Target: an in-plane stress of 6.9 GPa for NaLaTi2O6 (P4/mmm), within 0.8 GPa. Variable: biaxial strain in the (100) plane. Method: r2SCAN in VASP 6.6.1. Only the following settings are available: -2, -1, +1 and +2 %.

A first calculation at +1 % yields 3.8 GPa. Because more stretching needs more tensile stress and the current value is too low, the next setting to try is +2 %. This yields 7.3 GPa.

The tolerance is met. The search stops here. The runs, interpolated, place exactly 6.9 GPa near +1.89 %.